**Looking for the right band gap among crystals that contain selenium**

Which of 11 crystals that contain selenium has a band gap of 0.4 eV, within 0.1 eV? Calculations with mBJ in VASP, one candidate at a time, can find out. Before these calculations, the crystal structures had been relaxed with r2SCAN. Known values of mean atomic mass for all candidates are collected below.

| candidate | mean atomic mass (u) |
|---|---|
| GaInHgSe4 (I-4) | 100 |
| MgSc2Se4 (spinel) | 61 |
| Ag2SeO4 (Fddd) | 51 |
| Ge3Se4O2 (P1) | 63 |
| MgCd2SeS2 (Imm2) | 65 |
| GaInTl2Se4 (I-42m) | 114 |
| Hg3SeS2 (R3) | 124 |
| LuAgSe2 (P2_12_12_1) | 110 |
| Sc4MnZnSe8 (F-43m) | 67 |
| Zn4TeSe2S (Amm2) | 72 |
| NaScSe2O6 (Pnma) | 32 |

Earlier results for crystals that contain selenium show that those with a higher mean atomic mass mostly have a smaller band gap, which helps guide the choice.

To begin, GaInTl2Se4 is calculated. Its band gap is 1.3 eV. Too high, then. Next is Hg3SeS2, whose mean atomic mass of 124 u is higher, and it yields 0.4 eV. This crystal fits, and the search ends here.